We want to know at what thickness of a film with (10-10) faces the electron affinity of CdS (wurtzite) comes to 4.38 eV, give or take 0.04 eV. To find out, we run PBEsol in GPAW. The settings we are able to run are 3.6, 7.2, 10.7 and 14.3 Å, and no others.

Our starting point is 10.7 Å, with a result of 4.50 eV.

We are above the target and do not yet know which way to go, so we also run at 7.2 Å. That gives 4.35 eV.

At 7.2 Å the value is 4.35 eV, which is close enough to 4.38 eV. This took two runs.